A value of the thickness of a film with (010) faces is looked for at which the electron affinity of VTlO3 (Pbcm) lies within 0.01 eV of 4.18 eV. The calculations are done in VASP with PBEsol. The choice of settings is limited, since a run can be set up only at 5.5, 11, 16.4 and 21.9 Å.

The first run is made at 21.9 Å, and a value of 4.31 eV is obtained. The search was started at an extreme setting, and the result came out too high. Only one direction is left open. With 16.4 Å, the next run yields 4.29 eV. Since the last step was in the right direction but too short, the next run is made at 11 Å, further along. It gives 4.18 eV. The required accuracy has been reached, and the search is finished with three runs.

The runs are collected in the following table in the order in which they were carried out.

```
thickness (Å)	electron affinity (eV)
21.9	4.31
16.4	4.29
11	4.18
```